At which biaxial strain in the (0001) plane does the minimum direct gap of SiO2 (P6_222) reach 5.597 eV, within 0.008 eV? This question is answered by calculations with PBEsol in GPAW. The setup permits calculations at -3, -2, -1 and 0 %, and no other values can be chosen.

The first run, at 0 %, gives 5.757 eV. An initial value above the target, obtained at the limit of the range, left settings on only one side to try. Next was -2 %: 5.665 eV. A linear estimate from the last two runs places the target near -3.5 %. We therefore run at -3 %, the closest setting available, and obtain 5.601 eV. With this value the target of 5.597 eV is met within the tolerance, and the search is finished.